Screening of crystals that contain sulfur for a given Young's modulus

We sought the crystal among 10 crystals that contain sulfur whose Young's modulus is 31.15 GPa, within 5.00 GPa. The Young's modulus was calculated for one candidate at a time with PET-OMat-S in UPET. The following table reports, for each candidate, the volume per atom obtained in earlier calculations.

| candidate | structure | volume per atom (Å³) |
|---|---|---|
| Rb2Pt3Se2S2 | Fmm2 | 27.80 |
| Nb2GaCoS2 | Pm | 15.61 |
| LiNiSeS | P3m1 | 15.62 |
| Ag2GePbS4 | C2/m | 20.33 |
| NaVSO2 | P4/mmm | 13.72 |
| In2Cu2Se3S | C2 | 24.39 |
| Ga4TeSeS2 | Pm | 27.07 |
| Mg5Se3S2 | I-4m2 | 25.36 |
| PtGeTeS | R3m | 20.65 |
| Cu6SeS5 | Cm | 17.43 |

In earlier results for crystals that contain sulfur, crystals whose volume per atom is larger mostly have a lower Young's modulus. We rely on this trend when selecting candidates.

We started with Mg5Se3S2, which gave 44.73 GPa.

Since the value was above the target, we chose a crystal with a larger volume per atom. The choice was Ga4TeSeS2, at 27.07 Å³, which gave 34.65 GPa.

It is therefore the crystal that was looked for. The search required two runs.